Locating a wanted Fermi velocity among crystals that contain manganese

The search covers 12 crystals that contain manganese and seeks a Fermi velocity of 4.6 ×10⁵ m/s, within 0.1 ×10⁵ m/s, using PBEsol in VASP for one candidate after another.

The table below lists the volume per atom for each candidate, taken from earlier calculations.

| candidate | structure | volume per atom (Å³) |
|---|---|---|
| MnIr | CsCl type | 13.485 |
| Mn2SbAs | P-6m2 | 16.858 |
| MnNi2Si | Heusler | 11.100 |
| TaMn | Cmmm | 14.171 |
| MnPd2Sb | Heusler | 16.125 |
| MnAuSb | half-Heusler | 21.235 |
| MnCoNi2 | P3m1 | 10.263 |
| MnAl2W | P4/mmm | 14.019 |
| MnFe2 | P-3m1 | 10.684 |
| MnW | CsCl type | 13.085 |
| MnGaRh2 | Heusler | 13.303 |
| MnAu2 | I4/mmm | 15.987 |

In earlier results for crystals that contain manganese, the Fermi velocity is mostly higher when the volume per atom is larger. The candidates are chosen with this in mind. MnNi2Si comes first and gives 3.9 ×10⁵ m/s. That is too low, so the next candidate has a larger volume per atom: MnGaRh2, with a volume per atom of 13.303 Å³. It gives 2.2 ×10⁵ m/s. Against the rule of thumb, MnGaRh2 lands further from the target. The volume per atom is not all that counts. Since the value lies below the target, the search picks Mn2SbAs, whose volume per atom of 16.858 Å³ is larger. It gives 3.2 ×10⁵ m/s. The value is too low, so MnAuSb, with a larger volume per atom of 21.235 Å³, comes next and gives 4.6 ×10⁵ m/s. The search ends here, after four runs, with this crystal as the answer.